For HgSe (zinc blende), the isotropic strain is sought at which the pressure equals 2.9 GPa within a tolerance of 0.3 GPa. The calculations use PBE in the unnamed code. At settings other than -3, -2.5, -2, -1.5, -1, -0.5, +0.5, +1, +1.5, +2 and +2.5 %, no runs could be done.

Starting at −1 %, one obtains 1.4 GPa.

It is known that compressing the lattice raises the pressure. With the current value too low, the search therefore moves to −2 %, where the result is 3.0 GPa.

Since this value satisfies the tolerance, the search terminates after two runs.